Setting the lattice parameter a of Al3Ga2P5 (I-4m2) by variation of pressure

The pressure giving a lattice parameter a of 3.8843 Å ± 0.0050 Å for Al3Ga2P5 (I-4m2) is sought. Runs are made with GFN1-xTB in tblite 0.8.0. Runs are possible only at the following settings: 0, 1.5, 3, 4.5 and 6 GPa.

Starting at 0 GPa, a value of 3.9600 Å is found.

Result so far: too high. It is known that pressure usually shortens the lattice parameters. Accordingly, 3 GPa was run next and gave 3.9077 Å.

The last two runs, joined by a straight line, put the target near 4.3 GPa. At 4.5 GPa, the nearest available setting, 3.8852 Å is obtained.

This is within the tolerance, and the search ends.